The goal is a mean nearest-neighbour distance of 2.7163 Å for PdTe2 (CdI2 type), within 0.0010 Å. We vary the pressure and calculate each setting with PBE in GPAW. We pick the answer from 0, 1, 2 and 3 GPa, because those are the only settings we can run.

The first run, at 0 GPa, gives 2.7299 Å. So far the result is too high. We know that pressure usually brings the atoms closer together, so the next run uses 2 GPa and gives 2.7162 Å. This meets the target of 2.7163 Å within the tolerance, which ends the search after two runs. To hit 2.7163 Å exactly, interpolation between the runs points to about 1.99 GPa.